### The biaxial strain in the (0001) plane at which NiCu (R-3m) reaches a given density

The question here is what biaxial strain in the (0001) plane brings the density of NiCu (R-3m) to 9.204 g/cm³, within 0.030 g/cm³. Runs with PET-OMat-S in UPET 0.3.1 are used to find it. Calculations exist at -2, -1, 0, +1 and +2 %. Settings in between were not run.

At 0 %, the first calculation gives 9.090 g/cm³.

Because stretching a crystal usually lowers its density, a value that is too low tells us which side to search next. The next setting is -1 %, with a result of 9.217 g/cm³.

This is within the tolerance, and the search ends after two runs.

If one interpolates between the runs, a value of exactly 9.204 g/cm³ corresponds to about -0.90 %.